The search covers 9 crystals of two elements, with the aim of finding a maximum zone-centre phonon frequency without LO shift of 178.00 cm⁻¹ (tolerance 10.00 cm⁻¹). Candidates were calculated one after another with PBE in CP2K. Values of the volume per atom from earlier calculations are collected below for all candidates.

```json
[
  {"candidate": "PtMo3", "structure": "Cu3Au type", "volume per atom (Å³)": 15.738},
  {"candidate": "SiGe", "structure": "P-3m1", "volume per atom (Å³)": 22.031},
  {"candidate": "CaCd", "structure": "CsCl type", "volume per atom (Å³)": 29.114},
  {"candidate": "AlIr", "structure": "CsCl type", "volume per atom (Å³)": 13.691},
  {"candidate": "PdSe", "structure": "NiAs type", "volume per atom (Å³)": 18.941},
  {"candidate": "TaC", "structure": "WC type", "volume per atom (Å³)": 11.515},
  {"candidate": "TaGe2", "structure": "P6_222", "volume per atom (Å³)": 16.547},
  {"candidate": "PdSb", "structure": "NiAs type", "volume per atom (Å³)": 21.675},
  {"candidate": "SnPb3", "structure": "P-4m2", "volume per atom (Å³)": 42.289}
]
```

Earlier results for crystals of two elements show that those with a larger volume per atom mostly have a lower maximum zone-centre phonon frequency without LO shift. This trend guided the choice of candidates.

For PtMo3, the first candidate, the calculated maximum zone-centre phonon frequency without LO shift is 221.16 cm⁻¹. Too high. Moving to a larger volume per atom, the next candidate is TaGe2 (16.547 Å³), which yields 238.55 cm⁻¹. Contrary to the expected trend, the result for TaGe2 is further from the target. The volume per atom is therefore not all that counts. Further candidates were calculated. Since the value exceeds the target, PdSb was taken next because of its larger volume per atom of 21.675 Å³. The result is 183.01 cm⁻¹. With this result within the tolerance, the search is complete. It required three runs.